**Search for the biaxial strain in the (001) plane at which Ga2AsP (P-4m2) reaches a given density**

Task: find the biaxial strain in the (001) plane at which the density of Ga2AsP (P-4m2) reaches 4.66 g/cm³, within 0.01 g/cm³. Each run calculates the density with PW91 in Quantum ESPRESSO 7.5. Only the settings -4.5, -3, -1.5 and 0 % are available for runs.

Starting at 0 %, the result is 4.59 g/cm³. It is known that stretching a crystal usually lowers its density. As the value so far is too low, −3 % is chosen next and yields 4.76 g/cm³.

A straight line through the last two runs reaches the target at about −1.2 %. The nearest available setting, −1.5 %, gives 4.67 g/cm³. The result lies within the tolerance of the target, and the search stops after three runs.